The question addressed is which of 13 crystals of space group Immm reaches a formation energy of −1.6400 eV/atom, within 0.0700 eV/atom. The formation energy is obtained candidate by candidate from PBE calculations in SIESTA. Earlier calculations provide the volume per atom for every candidate, as given in the following table.

<table>
<tr><th>candidate</th><th>volume per atom (Å³)</th></tr>
<tr><td>Pt2Rh</td><td>15.1</td></tr>
<tr><td>Co3Ni2Si10</td><td>13.1</td></tr>
<tr><td>YGa2N3</td><td>11.7</td></tr>
<tr><td>Ca2Zn3O5</td><td>12.4</td></tr>
<tr><td>K2PdO2</td><td>17.9</td></tr>
<tr><td>TaNbRu2O8</td><td>11.5</td></tr>
<tr><td>YAl2N3</td><td>10.9</td></tr>
<tr><td>Zr3CN2</td><td>12.5</td></tr>
<tr><td>LuAl6Cu6</td><td>14.5</td></tr>
<tr><td>Nb3V2CN4</td><td>10.2</td></tr>
<tr><td>Ti2Nb3CN4</td><td>10.5</td></tr>
<tr><td>YIn2N3</td><td>13.9</td></tr>
<tr><td>TaNbP2O8</td><td>9.8</td></tr>
</table>

The choice of candidates is guided by earlier results for crystals of space group Immm, in which a larger volume per atom mostly accompanies a higher formation energy.

The first calculation, for TaNbRu2O8, gives −1.8839 eV/atom.

As the result falls short of the target, the next candidate should have a larger volume per atom. Ca2Zn3O5, at 12.4 Å³, is chosen and yields −1.9646 eV/atom.

Against the expected tendency, Ca2Zn3O5 gives a value further from the target. This shows that the volume per atom alone does not determine the outcome, and the search proceeds. As the result falls short of the target, the next candidate should have a larger volume per atom. YIn2N3, at 13.9 Å³, is chosen and yields −0.5512 eV/atom.

According to a linear estimate based on the last two results, the target corresponds to a volume per atom of about 12.7 Å³. Zr3CN2, at 12.5 Å³, is the closest candidate remaining and gives −1.6796 eV/atom.

This crystal therefore meets the target of −1.6400 eV/atom, and the search concludes after four runs.